Aim: find the biaxial strain in the (100) plane at which TiNbN2 (P4/mmm) has a mean nearest-neighbour distance of 2.1320 Å, within 0.0020 Å, using PBEsol in VASP. Calculations can be done at -2, -1, 0, +1 and +2 % and at no other settings.

At 0 %, the first run gives 2.1497 Å. Because stretching a crystal usually moves its atoms apart, a value that is too high points to -1 % as the next setting. It gives 2.1316 Å. That meets the target: at -1 %, the result is 2.1316 Å, after two runs.